This search covers 8 crystals of space group Cmc2_1. It looks for a longitudinal speed of sound of 5.0 km/s, within 0.1 km/s. Each run is a PET-MAD-S 1.6 calculation in UPET for a single candidate.

For each candidate, the mean nearest-neighbour distance was calculated earlier. The table below collects these values.

```
candidate    mean nearest-neighbour distance (Å)
SiGe3Sn2                                  2.4866
Li2La2Si2Ge                               2.7258
Si2Ge3Sn                                  2.4403
Mg3Se2S                                   2.4960
Ag2SnTe2Se                                2.6886
In2BN3                                    1.7807
InB2N3                                    1.6833
ZrWMoN3                                   2.1820
```

Earlier results cover crystals of space group Cmc2_1. Within this group, the longitudinal speed of sound is mostly lower when the mean nearest-neighbour distance is larger. This trend guides the next choice. The first candidate is ZrWMoN3. Its longitudinal speed of sound comes out as 6.7 km/s. Since the value is too high, Mg3Se2S follows. Its mean nearest-neighbour distance of 2.4960 Å is larger. The calculation gives 5.1 km/s. This crystal matches the target of 5.0 km/s. The search is complete after two runs.